Screening crystals of four elements for a target band gap

The goal is a band gap of 2.46 eV, within 0.07 eV, among 10 crystals of four elements. The candidates are calculated one by one with AM05 in SIESTA 5.4.2. Earlier calculations already give the formation energy of each candidate, as listed in the table below.

```
candidate             formation energy (eV/atom)
Al2GaInTe4 (I222)                          -0.19
AlFeBi2O6 (C2/m)                           -1.59
Al2Ga3As2N3 (R3m)                          -0.35
TiSnPb2O6 (I4mm)                           -1.87
AlCd2CuTe4 (I-42m)                         -0.25
LiAlCd2Te4 (I-42m)                         -0.50
Ag2SnBr4Cl2 (I4/mmm)                       -0.39
Ta2V2Si7Ge (Imm2)                          -0.49
LiMgGa2Ge2 (P3m1)                          -0.15
Mg3HgSe2S2 (Cmm2)                          -1.07
```

For crystals of four elements, earlier results suggest that the formation energy and the band gap mostly move in opposite directions, so those with a higher formation energy tend to have a smaller band gap. This guides the choice.

Starting with LiMgGa2Ge2, the band gap is 0.00 eV. Below target. The next choice is AlFeBi2O6, with a lower formation energy of -1.59 eV/atom. Its result is 0.00 eV. Below target. A candidate with a lower formation energy is taken: TiSnPb2O6, formation energy = -1.87 eV/atom, giving 2.41 eV. With this result the search is complete, as this crystal is the one we set out to find.